# Adjusting strain along [0001] under uniaxial stress to reach a chosen mean nearest-neighbour distance in Li4Mg2SnPb (R-3m)

At which strain along [0001] under uniaxial stress does the mean nearest-neighbour distance of Li4Mg2SnPb (R-3m) come to 2.9307 Å, within 0.0020 Å? Calculations with MACE-MPA-0, run in MACE, are used to settle this. Calculations are limited to a fixed set of settings, namely -3, -1.5, 0, +1.5 and +3 %.

Starting at 0 %, the workflow obtains 2.9009 Å. It is known that stretching a crystal usually moves its atoms apart. With the value so far too low, the workflow continues on the side this indicates and calculates +3 %, which yields 2.9300 Å. This result lies within the tolerance around the target of 2.9307 Å, so the search stops here after two runs.